Finding the strain along [0001] under uniaxial stress that gives GaN (wurtzite) a chosen elastic constant C13

Let's find the strain along [0001] under uniaxial stress at which the elastic constant C13 of GaN (wurtzite) hits 99.6 GPa, within 2.0 GPa. We use Quantum ESPRESSO with PBEsol for each run. The settings we can run are -3.6, -2.4, -1.2 and 0 %, and those are the only ones available to us.

Starting at 0 %, we get 94.1 GPa. Starting at the edge of the available settings gave a value below what we want. Nothing lies past that edge, so the search can only continue inward, with -2.4 %. That run gives 114.0 GPa.

The linear estimate from the last two runs is about -0.7 %. We take -1.2 %, the nearest setting we have, which gives 104.1 GPa. No setting hits the target here. The neighbours -1.2 % and 0 % bracket 99.6 GPa, yet both miss by more than the tolerance. The nearest result comes from -1.2 %, at 104.1 GPa, and a straight line between the two puts the crossing near -0.7 %.

The table below lists every run from this section, in the order we ran them.

```
strain (%)  C13 (GPa)
0                94.1
-2.4            114.0
-1.2            104.1
```